Finding the biaxial strain in the (001) plane that gives LaMgNi4 (F-43m) a chosen density

The question here is at which biaxial strain in the (001) plane the density of LaMgNi4 (F-43m) reaches 7.409 g/cm³, within 0.020 g/cm³. I answered it with PET-OMAD-S calculations in UPET 0.3.1. The calculations can only be done at -3, -1.5, 0, +1.5 and +3 %.

The first calculation is at 0 %. The result is 7.606 g/cm³. So far the result is too high. Since stretching a crystal usually lowers its density, the next setting should be +3 %. The run with +3 % gives 7.407 g/cm³. This value is close enough to 7.409 g/cm³. No further runs are needed. Interpolation between the runs suggests that 7.409 g/cm³ is reached exactly at about +2.97 %.